# Finding the share of Ga replaced by Al that gives ScNbGa2Sb2 (Amm2) a chosen density

This section determines the share of Ga replaced by Al that brings the density of ScNbGa2Sb2 (Amm2) to 6.05 g/cm³ within 0.06 g/cm³. The calculations use MACE-MPA-0 in MACE 0.3.16. Our calculations admit no settings other than 0, 25, 50, 75 and 100 %.

A first calculation at 25 % returns 6.90 g/cm³. The result lies above the target. Since a single run does not show the direction, we try 75 % next and obtain 6.35 g/cm³.

The previous step moves toward the target but stops short of it. A run further on, at 100 %, returns 6.02 g/cm³. At 100 % the result, 6.02 g/cm³, matches 6.05 g/cm³ within the tolerance. This ends the search. The runs, interpolated, give 6.05 g/cm³ exactly at about 97.7 %.